**Screening crystals of space group C2/m for a target minimum direct gap**

Which of 10 crystals of space group C2/m has a minimum direct gap of 1.683 eV, within 0.100 eV? Runs with PBE+D3 in CP2K test one candidate at a time. The crystal structures were relaxed beforehand with PBE, a different method.

Each candidate's mean atomic mass is already available:

| candidate | mean atomic mass (u) |
|---|---|
| NaLi3C2O6 | 13.65 |
| Ca2SnTeO6 | 42.25 |
| LaLuO3 | 72.38 |
| Mg5CdO6 | 27.49 |
| AgPS3 | 47.00 |
| In2Ge2O7 | 44.26 |
| KAu3S2 | 115.69 |
| Ga2AsP | 61.34 |
| Cd3HgO4 | 75.23 |
| CdSnO3 | 55.82 |

The choice uses a trend seen before in crystals of space group C2/m. Crystals of this kind with a higher mean atomic mass mostly have a smaller minimum direct gap.

First candidate: Ga2AsP. Its minimum direct gap comes out at 0.676 eV. The result is too low. Next is a crystal with a lower mean atomic mass: In2Ge2O7, with 44.26 u. It gives 1.673 eV. This crystal meets the target. The search is complete.